Results of the mean nearest-neighbour distance search over crystals that contain silicon

To find which of 10 crystals that contain silicon reaches a mean nearest-neighbour distance of 1.6726 Å (within 0.0100 Å), I calculated candidates one after the other using SevenNet-l3i5+D3(BJ) in SevenNet.

The mean atomic mass was already known for every candidate, as listed below.

| candidate | structure | mean atomic mass (u) |
|---|---|---|
| SiO2 | P6_222 | 20.0 |
| Si2SnO6 | C2 | 30.1 |
| Mg4Ti2SiGeO12 | R3 | 24.3 |
| MgSiN2 | Pna2_1 | 20.1 |
| Ru2SiGe | P2_1 | 75.7 |
| NbInSi2O8 | I-4m2 | 32.7 |
| MgSiO3 | Cm | 20.1 |
| Si2GeSn3N8 | Cm | 42.6 |
| ZrHfSi2N4O2 | P1 | 41.4 |
| YScSi2O7 | C2 | 27.5 |

Earlier results for crystals that contain silicon show that those with a higher mean atomic mass mostly have a larger mean nearest-neighbour distance as well, so I used that to guide the choice.

1. Starting with NbInSi2O8, I got a mean nearest-neighbour distance of 1.7154 Å.
2. The value was above the target. Going to a lower mean atomic mass meant Si2SnO6, at 30.1 u, which gave 1.6657 Å.

This one fits, and the search ended after two runs.